# Screening crystals that contain oxygen for a target effective electron mass

One candidate at a time, the effective electron mass of 14 crystals that contain oxygen is calculated with r2SCAN in VASP 6.6.1 until one comes to 0.295 mₑ within 0.020 mₑ.

Earlier calculations supply the band gap for the candidates, tabulated here.

| candidate | structure | band gap (eV) |
|---|---|---|
| Y4SiO8 | C2/m | 4.053 |
| SiGe2SnO8 | Pmm2 | 2.630 |
| Sc3InO6 | Pc | 4.415 |
| Sr2Zr3SnO9 | P4/mmm | 3.192 |
| Si3SnO8 | P2/m | 3.915 |
| Ba2ZrPbO6 | Fm-3m | 2.732 |
| Ca2SnO4 | Pbam | 3.463 |
| Zr5HfSi2O16 | I-4m2 | 4.337 |
| BaSrHf2O6 | Fm-3m | 4.253 |
| CaZrO3 | I4/mcm | 4.289 |
| ZnAl4CdO8 | F-43m | 3.924 |
| SiGeSnO6 | Cc | 3.444 |
| Si3SnO8 | P3 | 4.166 |
| AlGaAg2O4 | P-6m2 | 1.396 |

Among crystals that contain oxygen, a larger band gap has mostly gone with a larger effective electron mass in earlier results. The choice follows this. The first candidate is Si3SnO8 (P3), with an effective electron mass of 0.748 mₑ. Above target. Next is Ca2SnO4, whose band gap is smaller, at 3.463 eV. It returns 0.384 mₑ. The straight line through the two latest results meets the target at a band gap near 3.291 eV. The next candidate, Sr2Zr3SnO9 (3.192 eV), returns 0.855 mₑ. The result for Sr2Zr3SnO9 moved away from the target, against the rule of thumb, so the band gap is not all that counts. The search continues. As the value is above the target, SiGe2SnO8 is chosen next for its smaller band gap of 2.630 eV. It yields 0.284 mₑ. That matches the target of 0.295 mₑ within the tolerance, so this is the crystal looked for, found after four runs.